We want the strain along [110] under uniaxial stress at which ScS (rock salt) has a volume per atom of 17.87 Å³, to within 0.01 Å³. The runs use PBE in VASP. The available settings are 0, +0.75, +1.5 and +2.25 %. There are no runs at any other setting.

At 0 %, the result is 17.78 Å³. The value so far is too low. Since stretching a crystal usually gives it more volume, the next setting to try is +1.5 %, on the side that this points to. It gives 17.89 Å³.

Since the target lies between the values at 0 % and +1.5 %, we pick +0.75 % from that range. Result: 17.84 Å³. The results for +0.75 % and +1.5 %, two neighbouring settings, lie on either side of 17.87 Å³. Neither is within the tolerance. Closest is +1.5 %, at 17.89 Å³. Joining the two results with a straight line, the target is reached at about +1.20 %.